Which strain along [010] under uniaxial stress puts the band gap of Zn2Cd4Te3Se3 (Cm) at 0.422 eV, allowing 0.008 eV either way? Runs with PBE in GPAW 26.7.0 provide the answer. Runs were possible at a fixed set of values, namely -3.6, -2.4, -1.2 and 0 %.

We start at -2.4 %. The result is 0.365 eV.

The value is too low. One run cannot tell us the direction, so we try 0 % next. The result is 0.467 eV.

By a linear estimate, the target lies near -1.1 %. The next run uses the closest setting, -1.2 %. It returns 0.419 eV.

This result is close enough to the target of 0.422 eV. The search is over after three runs.